Among 16 crystals that contain tellurium, we want the one whose minimum direct gap lies within 0.1 eV of 1.1 eV. We calculate the minimum direct gap for one candidate at a time with PBE, using GPAW 26.7.0. Keep in mind that the geometries come from an earlier relaxation with PBEsol.

The mean atomic mass is already known for every candidate and is listed below.

```
candidate	mean atomic mass (u)
Zn6Cd2TeSeS6 (Pm)	64
Cd3SnTeSe3 (P3m1)	103
MgZnTe2 (R3m)	86
Be2Cd2Te3Se (C2)	88
NaPTeSe (P3m1)	65
Sn2Pb3Te4Se (Cm)	145
Cd4Te3Se (P3m1)	114
Cd4HgTe5 (Imm2)	129
GeSnTe2 (R-3m)	112
FeTeS (Pmn2_1)	72
Mg2HgTe2Se (Imm2)	97
Zn5HgTe5S (Cm)	100
GaBTeO2 (Cc)	48
In2Sb2Te3S3 (Cm)	95
Mg4TeSe3 (Cm)	58
BaSrGa4Te8 (C2)	109
```

Among crystals that contain tellurium, a higher mean atomic mass has mostly gone with a smaller minimum direct gap in earlier results, and this guides which candidate to try next.

1. The calculation for Cd4HgTe5, our first candidate, returns 0.4 eV.
2. That is below the target, so the next candidate should have a lower mean atomic mass: In2Sb2Te3S3, whose mean atomic mass is 95 u. It gives 0.7 eV.
3. The last two results, joined by a straight line, indicate a mean atomic mass of about 50 u. The next candidate is therefore GaBTeO2, whose mean atomic mass of 48 u is closest, and the calculation gives 1.2 eV.

This crystal falls within the tolerance of the target, so the search ends with it.